The search looks among 12 films that contain lithium for one with an ionisation energy of 2.79 eV, within 0.20 eV. Each candidate is calculated in turn with PBE in CP2K 2026.2. The geometries come from an earlier relaxation with PBEsol.

For each candidate, the band gap was calculated earlier. These values appear below.

```
candidate        crystal structure                     film  band gap (eV)
Li2ZrN2(10-11)               P-3m1                    5.0 Å          1.743
LiAgCl2(10-10)                R-3m                    5.4 Å          2.598
NaLiAl2O4(010)                C2/m                    4.3 Å          2.405
Li3P(10-10)               P6_3/mmc                    3.6 Å          0.929
Li2BrCl(11-20)                P3m1                    4.0 Å          5.542
LiMgN(001)                    Pnma                   12.5 Å          0.500
Li4BrCl3(010)                 C2/m                    3.6 Å          5.060
LiCuS2(100)                   Pnnm                   11.7 Å          0.697
Li3Mg4CuN4(101)                  –  12 Å, Cu at the surface          1.254
LiGaO2(11-20)                 R-3m                    4.4 Å          2.028
LiTaO3(11-20)                  R3c                   10.3 Å          3.494
LiF(110)                 rock salt                   15.6 Å          6.347
```

The search was guided by earlier results for films that contain lithium. In these, the ionisation energy is mostly higher where the band gap is larger.

The search begins with Li3P(10-10), which gives 3.06 eV. This exceeds the target. LiCuS2(100) is chosen next, since its band gap of 0.697 eV is smaller. The result is 6.02 eV. The value for LiCuS2(100) moved away from the target, against expectation. The band gap is therefore not the whole story. The search goes on. Being above the target, this pointed towards a smaller band gap, so I took LiMgN(001) next, with a band gap of 0.500 eV, and got 2.78 eV. This crystal is the one sought. The search needed three runs in total.